For InP (zinc blende), the volume per atom is to be brought to 25.88 Å³ within 0.02 Å³ by choosing the strain along [110] under uniaxial stress. Runs use r2SCAN in VASP 6.6.1. No setting other than -0.75, 0, +0.75 and +1.5 % can be run.

A first run is made at 0 %. It gives 25.74 Å³. So far the result is too low. It is known that stretching a crystal usually gives it more volume. The search therefore moves to +1.5 %, which gives 25.91 Å³. With the target between the results at 0 % and +1.5 %, the run at +0.75 % comes next and gives 25.82 Å³. No setting meets the tolerance. The target of 25.88 Å³ lies between the results for +0.75 % and +1.5 %, which are neighbouring settings, but neither is close enough. The nearer is +1.5 %, at 25.91 Å³. A straight line between the two results reaches 25.88 Å³ at about +1.25 %.